Among 10 crystals of space group P6_3mc, we look for one with a band gap of 3.5 eV, within 0.1 eV. We calculate candidates one by one with PBE in Elk. Before these calculations, we relax the crystal structures with PBEsol.

Below we list the mean atomic mass of the candidates, known beforehand.

\begin{tabular}{lr}
\hline
candidate & mean atomic mass (u) \\
\hline
LiCuSb & 64 \\
LiBeSb & 46 \\
TaSn & 150 \\
TaSiC2 & 58 \\
SnC & 65 \\
MgS & 28 \\
ZnS & 49 \\
ZrSiC2 & 36 \\
HfC & 95 \\
LiZnSb & 65 \\
\hline
\end{tabular}

The choice follows a trend seen in earlier results for crystals of space group P6_3mc. Those with a higher mean atomic mass mostly have a smaller band gap. We start with SnC, whose band gap comes out at 0.9 eV. The result falls short, so we pick ZrSiC2, whose mean atomic mass is lower at 36 u. We obtain 0.9 eV. We need a higher value, so we choose MgS, with a lower mean atomic mass of 28 u. Its result is 3.5 eV. This crystal meets the requirement, and we end the search.